Search among crystals that contain tantalum for a target effective hole mass

The aim of this search is an effective hole mass of 1.921 mₑ within 0.050 mₑ among 9 crystals that contain tantalum. The effective hole mass of each candidate was calculated individually with r2SCAN in GPAW 26.7.0. The table below gives the minimum direct gap of every candidate, taken from earlier calculations.

\begin{tabular}{lrr}
\hline
candidate & structure & minimum direct gap (eV) \\
\hline
TaSn2BiO6 & R-3 & 2.51 \\
TaAgN2 & R-3m & 1.46 \\
Ta2Pb3O8 & C2 & 3.59 \\
TaCuN2 & R-3m & 1.00 \\
LaTaPb2O6 & C2/m & 2.38 \\
Ba2ScTaO6 & Pmm2 & 1.95 \\
K2TaAgS4 & Fddd & 2.76 \\
La2TaNbO8 & P2 & 4.16 \\
Rb2TaAgS4 & Fddd & 2.83 \\
\hline
\end{tabular}

Earlier results for crystals that contain tantalum show that those with a larger minimum direct gap mostly have a larger effective hole mass. I used this to guide the choice of the next candidate.

1. The effective hole mass of Rb2TaAgS4, the first candidate, is 1.542 mₑ.
2. Since the result falls short of the target, the next candidate has a larger minimum direct gap. I took Ta2Pb3O8 (3.59 eV) and obtained 1.327 mₑ.
3. The result of Ta2Pb3O8 departs from the expected trend and moves away from the target, so more than the minimum direct gap is involved. The search went on. Since the result falls short of the target, the next candidate has a larger minimum direct gap. I took La2TaNbO8 (4.16 eV) and obtained 1.940 mₑ.

With this result, the crystal meets the target value 1.921 mₑ, and no further candidates were needed.